Identification of a crystal with a given minimum direct gap among crystals of space group R3m

The aim was to identify, among 11 crystals of space group R3m, a crystal whose minimum direct gap equals 1.119 eV to within 0.050 eV. Calculations at the r2SCAN+D3(BJ) level were run with VASP for one candidate at a time.

For each candidate, the mean nearest-neighbour distance was determined in earlier calculations. These values are listed in the following table.

```
candidate  mean nearest-neighbour distance (Å)
Bi2Te2Se                                  3.02
GaBAs2                                    2.17
TeCO                                      1.42
MgZnBrN                                   2.28
MoSe2                                     2.53
MoTeSe                                    2.60
AlInSbP                                   2.48
WO2                                       2.04
MoS2                                      2.40
Bi3SbTe6                                  3.08
AlGaIn2P4                                 2.41
```

Earlier results for crystals of space group R3m show that those with a larger mean nearest-neighbour distance mostly have a smaller minimum direct gap. This is used to guide the choice of candidates.

The search was started with TeCO. Its minimum direct gap was found to be 3.282 eV. The value exceeds the target. Accordingly, MoSe2, whose mean nearest-neighbour distance is larger at 2.53 Å, was calculated next and yielded 1.562 eV. Since the last result was too high, a candidate with a larger mean nearest-neighbour distance was taken. For MoTeSe (2.60 Å), 1.381 eV was obtained. A result above the target was obtained, so Bi2Te2Se was selected, having a larger mean nearest-neighbour distance of 3.02 Å. The calculation gave 0.822 eV. The search was ended without a match. From the results obtained so far and the rule by which the search was guided, the mean nearest-neighbour distance of the wanted crystal is expected to lie between 2.60 Å and 3.02 Å, but none of the untried candidates falls in that interval. The closest result was obtained for MoTeSe, with 1.381 eV.